Tuning the volume per atom of Cd4TeS3 (Pmm2) by varying the share of S replaced by Se

The task is to find the share of S replaced by Se at which Cd4TeS3 (Pmm2) has a volume per atom of 28.34 Å³, within 0.10 Å³. For this, calculations are made with PBE in VASP 6.6.1. Calculations can be run only at the following settings: 0, 33.3, 66.7 and 100 %.

At 100 %, the first run gives 31.33 Å³.

The search was started at an extreme setting, and the result came out too high. Only one direction is left open. With 33.3 %, the next run yields 29.30 Å³.

A straight line through the last two runs reaches the target at about 2 %. The nearest setting available is 0 %, where 28.35 Å³ is obtained.

The target is therefore met within the tolerance, and the search ends here after three runs.